The question is at which biaxial strain in the (010) plane the in-plane stress of Li4BrCl3 (C2/m) comes to 1.69 GPa, within 0.20 GPa. It is settled by PBEsol calculations run in VASP. Calculations are available at -2.4, -1.2, +1.2 and +2.4 % and at no other settings.

First run at +1.2 % gives 0.82 GPa. Current result too low, and more stretching needs more tensile stress, so the search moves to +2.4 %. Result: 1.56 GPa. This is within the tolerance, so the search ends.